# Tuning the pressure of Tl (Pm-3m) by volume per atom

The aim is to find the volume per atom at which the pressure of Tl (Pm-3m) reaches −1.5 GPa, within 0.2 GPa. Calculations with r2SCAN in the unnamed plane-wave code answer this. The set of possible settings was limited to 28.348, 29.637, 30.926, 33.503, 34.792 and 36.08 Å³.

The starting point is 28.348 Å³. It gives 5.4 GPa. The result so far is too high. It is known that a smaller volume means a higher pressure. The next run therefore uses 30.926 Å³. It gives 1.5 GPa. A straight line through the last two runs reaches the target at about 32.9 Å³. The nearest available setting is 33.503 Å³. It gives −0.8 GPa. A linear estimate from the last two points puts the target near 34.3 Å³. We run at 34.792 Å³, the closest setting available. The result is −1.6 GPa. The result falls within the tolerance. In total, the search took four runs.